### Exercise: finding a target maximum instantaneous d-shell moment among crystals of three elements

Among 15 crystals of three elements, which one has a maximum instantaneous d-shell moment of 3.02 μB, to within 0.05 μB? Each candidate is calculated in turn with PBEsol+DMFT, using w2dynamics. Each crystal structure was first relaxed with r2SCAN, and the calculations were then performed on the relaxed structures. The calculations assume a paramagnet at 600 K.

For each candidate the maximum lasting d-shell moment is known from earlier work, and the values are shown below.

| candidate | max. lasting moment of a d shell (μB) |
|---|---|
| BaPdSe3 (P6_3/mmc) | 0.000 |
| NbAl5Pt2 (I4/mmm) | 0.166 |
| Ca2Cr2O5 (P4/mmm) | 2.830 |
| In3NiAg (P3m1) | 0.012 |
| LiNi2Ge (Heusler) | 0.091 |
| Al3GaRu2 (C2) | 0.000 |
| TiAl2Ni (P4/mmm) | 0.247 |
| Hf2Al3Ni (R-3m) | 0.079 |
| HfTiCl6 (Fm-3m) | 1.922 |
| MoSiGe (F222) | 0.054 |
| ZrTiN2 (P4/mmm) | 0.145 |
| NbMoN (P4/nmm) | 0.067 |
| NbSi3C4 (P3m1) | 0.136 |
| BaCu3O4 (Cmmm) | 0.463 |
| AlFe5Si4 (P4/mmm) | 0.120 |

To guide the choice, we rely on earlier results for crystals of three elements: where the maximum lasting d-shell moment is larger, the maximum instantaneous d-shell moment is mostly larger as well. For Hf2Al3Ni, the first candidate, the calculated maximum instantaneous d-shell moment is 1.02 μB. Since the value is too low, we try Ca2Cr2O5, whose maximum lasting d-shell moment is larger at 2.830 μB. The result is 2.99 μB. This crystal meets the requirement, so no further candidates need to be checked.